Which pressure gives Zr2Ni (I4/mcm) a mean nearest-neighbour distance of 2.650 Å, within 0.002 Å? We find out by calculation with PBEsol in Quantum ESPRESSO. Runs are available only at 0, 2, 4 and 6 GPa.

The first run, at 0 GPa, gives 2.676 Å.
At this point the value is too high. A known fact helps here: pressure usually brings the atoms closer together. It points the search toward 4 GPa. The value for 4 GPa is 2.650 Å.
The result is close enough to 2.650 Å. The search is complete after two runs.